# A target surface energy among films that contain indium

Among 10 films that contain indium, we look for one with a surface energy of 0.37 J/m² within 0.04 J/m², calculating the surface energy with PBE in VASP for one candidate at a time. Earlier calculations give the mean nearest-neighbour distance of each candidate, as the following table lists.

| candidate | crystal structure | film | mean nearest-neighbour distance (Å) |
|---|---|---|---|
| Sc4InN5(100) | I4/m | 3.6 Å | 2.118 |
| AlInCu(110) | half-Heusler | 4.3 Å | 2.596 |
| GaInSb2(11-20) | P3m1 | 4.5 Å | 2.691 |
| MgIn3(111) | Cu3Au type | 8.0 Å | 3.228 |
| In2SbAs(11-20) | R3m | 6.8 Å | 2.722 |
| ScInCu2O4(11-20) | P-3m1 | 6.6 Å | 1.897 |
| YInN2(100) | P4/nmm | 8.6 Å | 2.286 |
| InN(11-20) | wurtzite | 7.2 Å | 2.123 |
| In2Ni(101) | I4/mcm | 8.4 Å | 2.643 |
| ScInO3(11-20) | R3c | 10.9 Å | 2.068 |

The choice follows a trend from earlier results for films that contain indium: where the mean nearest-neighbour distance is larger, the surface energy is mostly lower.

We calculate In2Ni(101) first and obtain 0.67 J/m². We continue with In2SbAs(11-20), whose mean nearest-neighbour distance is larger at 2.722 Å, because the last result is too high. This yields 0.39 J/m². This crystal is the one the search looks for, so it ends here.